Problem: find the biaxial strain in the (0001) plane for which the elastic constant C33 of GaBPN (P3m1) is 442.2 GPa, within 5.0 GPa. Method: calculations with PBEsol, carried out in Quantum ESPRESSO. Calculations can only be carried out at the following settings: -3, -1.5, 0, +1.5 and +3 %.

A first run is made at +3 %, and it gives 397.6 GPa. Next comes +1.5 %, which gives 418.4 GPa. It is chosen because the first run, made at the extreme setting, gave a value that was too low, so only settings on the opposite side are left to try.

From a straight line through the two latest points, the target should be near -0.2 %. At 0 %, the nearest possible setting, we get 440.4 GPa. This meets the target of 442.2 GPa within the tolerance, and the search ends.